Goal: find which of 12 films with (100) faces has a minimum direct gap of 1.90 eV, within 0.09 eV. The minimum direct gap is calculated for one candidate at a time with r2SCAN in the unnamed code.

Known mean nearest-neighbour distance of the candidates, taken from earlier calculations:

```
candidate           crystal structure                   film  mean nearest-neighbour distance (Å)
TaZn2N3(100)                   Cmc2_1                  9.7 Å                                1.931
SiO2(100)                      rutile                  8.4 Å                                1.727
Ba2SnPbO6(100)                      –  9 Å, O at the surface                                2.154
Ga2In3As5(100)                   Imm2                  4.2 Å                                2.478
YSc4N5(100)                      C2/m                 14.1 Å                                2.150
ZnAlNO(100)                    Pca2_1                 13.7 Å                                1.836
Ga3As2P(100)                     Imm2                  5.9 Å                                2.378
MgBi2O6(100)                 P4_2/mnm                  4.9 Å                                2.028
In2CuAgTe2Se2(100)                 C2                 12.2 Å                                2.543
BeAg2SnS4(100)                    I-4                  5.6 Å                                2.206
SiGeO4(100)                      P2_1                 13.0 Å                                1.625
AlInBAs3(100)                    Imm2                  7.6 Å                                2.300
```

Earlier results for films with (100) faces show that those with a larger mean nearest-neighbour distance mostly have a smaller minimum direct gap. This guides the choice. Starting with SiGeO4(100): 2.03 eV. Since the value is too high, SiO2(100) is tried next for its larger mean nearest-neighbour distance of 1.727 Å. It gives 5.61 eV. Contrary to the rule of thumb, SiO2(100) moved away from the target, so the mean nearest-neighbour distance is not all that matters. The search continues. Since the value is too high, Ga2In3As5(100) is tried next for its larger mean nearest-neighbour distance of 2.478 Å. It gives 1.85 eV. This is the crystal sought, and the search ends.